### Determination of the pressure that yields a prescribed volume per atom in H4C8N (P-1)

A sequence of runs with PET-OMat-S+D3(BJ) in UPET 0.3.1 is carried out to identify the pressure at which the volume per atom of H4C8N (P-1) equals 8.557 Å³ within 0.070 Å³. The settings considered here are restricted to 0, 1, 2, 3 and 4 GPa.

The search is begun at 0 GPa, where 10.032 Å³ is found. It is known that pressure lowers the volume per atom. With the current value too high, the calculation was therefore repeated at 2 GPa, which yielded 9.068 Å³.

A linear estimate from the last two runs places the target near 3.1 GPa. The closest setting available is 3 GPa, and it yields 8.773 Å³. From a straight line through the two most recent results, the target is expected at about 3.7 GPa. The run is made at 4 GPa, the nearest available setting, and gives 8.541 Å³. With this value, the target of 8.557 Å³ is met within the tolerance, so the search was ended after four runs.